### Screening crystals that contain gallium for a target effective hole mass

The question is which of 13 crystals that contain gallium has an effective hole mass of 1.348 mₑ, to within 0.050 mₑ. Candidates are calculated one after the other with WC in SIESTA 5.4.2. The geometries used here come from an earlier relaxation with PBE.

The starting point is the band gap of each candidate, taken from earlier calculations. The table lists them.

| candidate | structure | band gap (eV) |
|---|---|---|
| GaBP2 | P3m1 | 0.3 |
| AlGa5As2P4 | P3m1 | 0.5 |
| Al2Ga2InAs2P3 | Cm | 1.3 |
| Ba2VGaO6 | Pmm2 | 1.0 |
| Sc2AlGaIn2N6 | Pmm2 | 1.4 |
| Ga6AsP5 | Cm | 0.7 |
| Ga6PN5 | P31m | 1.1 |
| Sc2GaN3 | Immm | 0.8 |
| Al6GaAs6P | Imm2 | 1.3 |
| GaAlN2 | Pmn2_1 | 2.8 |
| ScGaCu2O4 | P312 | 1.5 |
| LuScGa2O6 | P-3m1 | 2.3 |
| Al2Ga2InAsP4 | Cm | 1.5 |

In crystals that contain gallium, the effective hole mass has mostly increased with the band gap in earlier results. The search relies on this tendency when choosing candidates. First, AlGa5As2P4 is examined. Its effective hole mass is 0.168 mₑ. Since the result is too low, a candidate with a larger band gap is chosen. ScGaCu2O4 has a band gap of 1.5 eV and gives 2.994 mₑ. Since the result is too high, a candidate with a smaller band gap is chosen. Ga6AsP5 has a band gap of 0.7 eV and gives 0.172 mₑ. The last two results define a straight line that meets the target at a band gap near 1.0 eV. The candidate Ba2VGaO6, with 1.0 eV, comes closest. The calculation gives 1.405 mₑ. Too high a value calls for a smaller band gap. The candidate Sc2GaN3, with 0.8 eV, is calculated next and gives 0.423 mₑ. The search ends without a match. The results so far and the rule that guided the search put the band gap of the wanted crystal between 0.8 eV and 1.0 eV. None of the untried candidates falls in that range. The closest result was that of Ba2VGaO6, at 1.405 mₑ.